**The pressure at which AlBAsN (R3m) attains a prescribed minimum direct gap**

For AlBAsN (R3m), the pressure is to be found at which the minimum direct gap equals 1.63 eV within 0.01 eV. To this end, a series of calculations is performed in VASP 6.6.1 with HSE06. Prior to these calculations, the crystal structures were relaxed with PBEsol. Runs were possible at 0, 2, 4 and 6 GPa only, and the discussion below is confined to these settings.

A first run is made at 0 GPa, yielding 1.46 eV. The value obtained at the extreme setting used first is too low. This leaves only the settings on one side to be examined, beginning with 2 GPa, for which the calculation gives 1.52 eV. A straight line through the last two results reaches the target at about 5.7 GPa. The nearest available setting is 6 GPa, which gives 1.63 eV. The deviation from the target is within the tolerance. The search is accordingly complete after three runs.